Finding the share of S replaced by Te at which Zn6SeS5 (P-4m2) reaches a given maximum zone-centre vibration frequency

The target is a maximum zone-centre vibration frequency of 417.8 cm⁻¹ for Zn6SeS5 (P-4m2), with a tolerance of 4.0 cm⁻¹. The setting to be varied is the share of S replaced by Te. All runs use Stillinger-Weber in LAMMPS. The choice of setting is limited. A run can be made at 40, 60, 80 and 100 % only.

We begin at 100 %. The result is 303.8 cm⁻¹.

The value from the first run is too low. That run used the outermost setting, so nothing lies further in that direction. We therefore turn to 60 %, and obtain 419.9 cm⁻¹.

This lies within the tolerance of the target, so the search ends.

An interpolation between the runs places the exact value of 417.8 cm⁻¹ at about 60.7 %.